Finding the biaxial strain in the (001) plane at which BiBrO (Pnma) reaches a target volume per atom

For BiBrO (Pnma), the biaxial strain in the (001) plane is sought at which the volume per atom comes to 22.69 Å³, with a tolerance of 0.04 Å³. Each run is an r2SCAN calculation in the unnamed plane-wave code. Calculations are available only at 0, +0.75, +1.5 and +2.25 %.

The search starts at 0 %, where the result is 22.44 Å³. It is known that stretching a crystal usually gives it more volume. Given a result that is too low, the search continued with +1.5 %, which gave 22.92 Å³. A straight line through the previous two results crosses the target at about +0.78 %. Taking the nearest available setting, +0.75 %, yields 22.67 Å³. The result is close enough to 22.69 Å³ to lie within the tolerance, so the search stops here.